Crystals that contain zirconium and their refractive indices: finding the one we needed

The search ran over 12 crystals that contain zirconium, looking for a refractive index of 1.66 within 0.02. Candidates were calculated one after another with PBE in VASP 6.6.1.

From earlier calculations we already had the minimum direct gap of each candidate, listed below.

| candidate | structure | minimum direct gap (eV) |
|---|---|---|
| CaZrO3 | P4mm | 3.9 |
| Li8ZrO6 | R-3 | 5.1 |
| Ca2ZrTiO6 | I4/m | 2.9 |
| SrZr2PbO6 | P4mm | 3.3 |
| Zr3GeO8 | Cmmm | 2.3 |
| Zr2N2O | I4/mmm | 1.9 |
| ZrGeO4 | P4/nbm | 3.5 |
| ZrTiPb2O6 | R3m | 2.8 |
| BaCaZr2O6 | Cmmm | 3.3 |
| ZrGeO4 | P2_1/c | 2.4 |
| Zr2GeO6 | C222 | 4.6 |
| Mg4ZrSiO8 | C2/m | 3.3 |

The choice was guided by earlier results for crystals that contain zirconium, where those with a larger minimum direct gap mostly had a lower refractive index. We started with Zr3GeO8, which gave 2.25. With the result above the target, we chose Zr2GeO6, which had a larger minimum direct gap at 4.6 eV, and got 1.66. That matched 1.66, which made this the crystal we had been after.